# Finding the right strain along [010] under uniaxial stress for a chosen mean nearest-neighbour distance in FeRuTe4 (P2/m)

At which strain along [010] under uniaxial stress does the mean nearest-neighbour distance of FeRuTe4 (P2/m) reach 2.5129 Å, within 0.0004 Å? Calculations with LDA in GPAW can answer this. Runs were possible at a fixed set of settings only. These were -1, 0, +1 and +2 %.

We start at +2 %. The result is 2.5212 Å. It is known that stretching a crystal usually moves its atoms apart. With the value too high, the search turns to +1 %. The result there is 2.5186 Å. Fitting a straight line to the last two runs gives about -1.2 %. So the next run is at -1 %. It gives 2.5128 Å. That meets the target of 2.5129 Å, so the search is over.